Which of 13 crystals with the Heusler structure has a linear thermal expansion coefficient at 300 K of 20.86 ×10⁻⁶/K, to within 0.50 ×10⁻⁶/K? The linear thermal expansion coefficient at 300 K is calculated with PBEsol in VASP 6.6.1, one candidate at a time.

Values of shear modulus for the candidates come from earlier calculations and are given below.

```
candidate  shear modulus (GPa)
HfNi2Sn                  55.26
YAu2Sn                   18.34
Zn2AgAu                  26.42
Y2TlAg                   29.08
TiAlNi2                  71.78
TiGaNi2                  58.69
TiNbRu2                  73.20
Y2AgAu                   32.64
LiGa2Rh                  42.24
ScPd2Sn                  35.59
LiAg2Si                  38.79
HfZnCu2                  47.33
TiNbMo2                  50.37
```

For crystals with the Heusler structure, earlier results link a higher shear modulus with a smaller linear thermal expansion coefficient at 300 K in most cases. That trend steers the choice of candidate.

The first candidate is TiNbMo2, with a linear thermal expansion coefficient at 300 K of 6.89 ×10⁻⁶/K. Below the target, so the search moves to a lower shear modulus. Zn2AgAu, with 26.42 GPa, gives 20.51 ×10⁻⁶/K. This is the crystal in question, and the search ends.